The volume per atom of LaScAl2O6 (Imm2) as a function of biaxial strain in the (001) plane, and where it hits the target

Target: a volume per atom of 10.66 Å³ for LaScAl2O6 (Imm2), with a tolerance of 0.02 Å³. The setting to vary is the biaxial strain in the (001) plane, and the calculations use MACE-MPA-0 in MACE. The settings available for the runs are -1.6, -0.8, 0, +0.8 and +1.6 %, and no others.

Run one is at 0 %. It gives 10.54 Å³. Our value is too low, and stretching a crystal usually gives it more volume. The search therefore moves to +1.6 %, where we get 10.78 Å³.

A straight line through the last two runs reaches the target at about +0.80 %. The nearest available setting is +0.8 %, which gives 10.66 Å³. This is within the tolerance, so the search ends here.